HfAl2 (P6_3/mmc): finding the biaxial strain in the (0001) plane that gives the wanted volume per atom

Target: a volume per atom of 17.18 Å³ for HfAl2 (P6_3/mmc), within 0.04 Å³. To get there, the biaxial strain in the (0001) plane is changed and each run is calculated in GPAW with PBEsol. Calculations are limited to -1.6, -0.8, 0, +0.8 and +1.6 %.

Run 1, at 0 %, yields 16.98 Å³. Stretching a crystal usually gives it more volume. With the value too low, that points to +1.6 % as the next setting. Result: 17.38 Å³. On a linear estimate the target lies at about +0.80 %. The closest setting that can be run is +0.8 %: 17.18 Å³. Close enough to 17.18 Å³. Stopped after three runs.